## Screening crystals that contain sulfur by their formation energy

Our task is to find a crystal. It should have a formation energy of -0.31 eV/atom, within 0.03 eV/atom. The candidates are 10 crystals that contain sulfur, and we calculate them one by one with HSE06+D3(BJ) in the unnamed code. Before starting, look at the mean atomic mass. The table gives it for all candidates.

```json
[
  {"candidate": "Nb2SO3", "structure": "Pm", "mean atomic mass (u)": 44.31},
  {"candidate": "SO2", "structure": "Aea2", "mean atomic mass (u)": 21.35},
  {"candidate": "PH2C8SF3", "structure": "P-1", "mean atomic mass (u)": 14.54},
  {"candidate": "SiGe3S8", "structure": "I-42m", "mean atomic mass (u)": 41.87},
  {"candidate": "C4S3F4", "structure": "P-1", "mean atomic mass (u)": 20.02},
  {"candidate": "Si3GeS8", "structure": "I-42m", "mean atomic mass (u)": 34.45},
  {"candidate": "Ga2SeS4", "structure": "C2/m", "mean atomic mass (u)": 49.52},
  {"candidate": "CSO", "structure": "R3m", "mean atomic mass (u)": 20.02},
  {"candidate": "H3C4S", "structure": "P2_1/c", "mean atomic mass (u)": 10.39},
  {"candidate": "Ga4SeS3", "structure": "Cm", "mean atomic mass (u)": 56.76}
]
```

Earlier work on crystals that contain sulfur gives us a hint. If the mean atomic mass is higher, the formation energy is mostly lower. We follow this hint when choosing.

The search starts at Ga4SeS3. There the formation energy is -0.80 eV/atom. This result is too low. So we pick a crystal with a lower mean atomic mass. We choose SiGe3S8, whose mean atomic mass is 41.87 u. It gives -0.57 eV/atom. A linear estimate from the last two results places the target near a mean atomic mass of 25.04 u. The closest remaining candidate is SO2, at 21.35 u, giving -1.06 eV/atom. Here the rule of thumb fails. SO2 moved us away from the target. The mean atomic mass does not explain everything. We continue. As the result falls short of the target, H3C4S, with a lower mean atomic mass of 10.39 u, is calculated next and gives 0.04 eV/atom. A straight line through the last two results puts the target at a mean atomic mass of about 13.88 u. Of the remaining candidates, PH2C8SF3 comes nearest (14.54 u), and it gives -0.30 eV/atom. That is a match. The crystal meets the target of -0.31 eV/atom, and the search ends after five runs.